Searching crystals of space group I4mm that contain antimony for a target density of states near the Fermi level

We search 12 crystals of space group I4mm that contain antimony for a density of states near the Fermi level of 0.557 states/eV per atom within 0.010 states/eV per atom, computing one candidate at a time with PBE in VASP.

Earlier calculations give the mean nearest-neighbour distance for every candidate. We collect these values in the following table.

| candidate | mean nearest-neighbour distance (Å) |
|---|---|
| Pt6SbP | 2.638 |
| TaSbSe5 | 2.510 |
| La4BiSb | 3.347 |
| Ba4BiSb | 3.603 |
| GaIn2SbP2 | 2.653 |
| BaLaMn2Sb4 | 3.011 |
| ScGaInSb3 | 2.896 |
| SnSb | 2.924 |
| AlIn2SbP2 | 2.624 |
| In2BSbP2 | 2.373 |
| GaInSbN3 | 2.163 |
| TaSbS5 | 2.372 |

Past results for crystals of space group I4mm that contain antimony guide the search. In these crystals a larger mean nearest-neighbour distance mostly means a higher density of states near the Fermi level.

1. The first candidate is La4BiSb, and its density of states near the Fermi level comes out as 1.405 states/eV per atom.
2. Since the value exceeds the target, GaInSbN3 comes next, with a smaller mean nearest-neighbour distance of 2.163 Å. It gives 0.233 states/eV per atom.
3. A straight line through the two latest results reaches the target at a mean nearest-neighbour distance of about 2.490 Å. The best match left is TaSbSe5 (2.510 Å), and it yields 0.454 states/eV per atom.
4. A straight line through the last two results puts the target at a mean nearest-neighbour distance of about 2.672 Å. Of the candidates left, GaIn2SbP2 comes nearest with 2.653 Å, and it gives 0.543 states/eV per atom.
5. Since the value falls short of the target, SnSb comes next, with a larger mean nearest-neighbour distance of 2.924 Å. It gives 0.363 states/eV per atom.
6. The rule of thumb fails for SnSb, whose result lies further from the target. Other factors besides the mean nearest-neighbour distance matter, and the search continues. Since the value falls short of the target, BaLaMn2Sb4 comes next, with a larger mean nearest-neighbour distance of 3.011 Å. It gives 0.561 states/eV per atom.

The value is close enough to 0.557 states/eV per atom, so this crystal is the answer.